Target: a transverse speed of sound of 1.52 km/s, within 0.08 km/s. Candidates: 13 crystals of space group I4/mmm. Method: PET-OMat-S in UPET, one candidate per run. Earlier calculations provide the following values of mean nearest-neighbour distance.

| candidate | mean nearest-neighbour distance (Å) |
|---|---|
| Na5Cd2As3 | 2.957 |
| TaAl3 | 2.733 |
| YNi2P2C | 2.036 |
| InCuAu2 | 2.879 |
| VPt8 | 2.719 |
| Co2NiPt5 | 2.702 |
| TaRe2 | 2.741 |
| TaAl2Pt | 2.821 |
| Al2Ni5Cu | 2.508 |
| Ni3Ru2Si10 | 2.379 |
| ScPd7As2 | 2.596 |
| NiCuSn | 2.562 |
| CaGe2 | 2.880 |

Earlier results for crystals of space group I4/mmm show that a larger mean nearest-neighbour distance mostly goes with a lower transverse speed of sound. This guides the choice.

For Co2NiPt5, the first candidate, the transverse speed of sound is 2.30 km/s. Too high, so a crystal with a larger mean nearest-neighbour distance is tried: CaGe2, at 2.880 Å, which gives 1.56 km/s. This crystal is the one sought, and the search stops.